Crystals that contain sulfur: selection by minimum direct gap

The aim was to find which of 8 crystals that contain sulfur had a minimum direct gap of 1.497 eV, within 0.050 eV. The minimum direct gap was calculated with LDA in GPAW 26.7.0 for one candidate at a time. These calculations were performed on structures relaxed in advance with PBEsol.

The following table gives the mean atomic mass of each candidate, which was known before the search began.

| candidate | structure | mean atomic mass (u) |
|---|---|---|
| Cd5PbS6 | P3m1 | 80.1 |
| P2S5 | Fdd2 | 31.7 |
| MgZn5Te3S3 | P3m1 | 69.2 |
| ZnHgS2 | P2 | 82.5 |
| MgCdS2 | P3m1 | 50.2 |
| Ag6AsPS6 | R3 | 67.5 |
| FeSbS | P2_1/c | 69.9 |
| Mg4Se3S | P3m1 | 45.8 |

For crystals that contain sulfur, previous results indicated that the mean atomic mass and the minimum direct gap mostly moved in opposite directions, those with a higher mean atomic mass having a smaller minimum direct gap. This informed the selection. For ZnHgS2, the first candidate, the calculated minimum direct gap was 0.519 eV. As the value fell short of the target, the next candidate was MgCdS2, whose mean atomic mass was lower at 50.2 u. The result was 1.755 eV. The value lay above the target, so the search moved to a higher mean atomic mass. For Ag6AsPS6, with 67.5 u, the calculation gave 1.465 eV. With this result the search was complete, as the crystal met the target.